The question is which of 11 crystals that contain aluminium has a formation energy of −0.88 eV/atom, within 0.09 eV/atom. The formation energy is calculated with PBEsol in VASP 6.6.1, one candidate at a time. What is known beforehand is the mean atomic mass of each candidate, as given below.

\begin{tabular}{lr}
\hline
candidate & mean atomic mass (u) \\
\hline
AlIn2As2N (Imm2) & 70.08 \\
Al6Co2NiCuPt2 (Pmm2) & 66.01 \\
Al2GaP3 (Cm) & 36.10 \\
Mg2AlGa3O8 (R-3m) & 29.48 \\
Al8C4SO3 (R3m) & 21.50 \\
AlAuRu3B7 (Pm) & 50.24 \\
V2ZnAl (P4/mmm) & 48.56 \\
MgHfAl2O6 (R32) & 35.28 \\
ScAlGa2P4 (I2\_12\_12\_1) & 41.91 \\
AlGaSbP3 (P3m1) & 51.90 \\
YAl2Ga2InP6 (Cm) & 48.58 \\
\hline
\end{tabular}

For crystals that contain aluminium, earlier calculations indicate that where the mean atomic mass is higher, the formation energy is mostly higher as well. This trend steers the search. The search opens with V2ZnAl, for which the result is −0.12 eV/atom. The value is too high, which points to a lower mean atomic mass. The next choice, Al2GaP3 at 36.10 u, yields −0.52 eV/atom. A linear estimate through the previous two points places the target at a mean atomic mass near 24.89 u. Of the untried candidates, Al8C4SO3 with 21.50 u lies closest and comes out at −0.89 eV/atom. This meets the target of −0.88 eV/atom within the tolerance, so this crystal is the match, after three runs.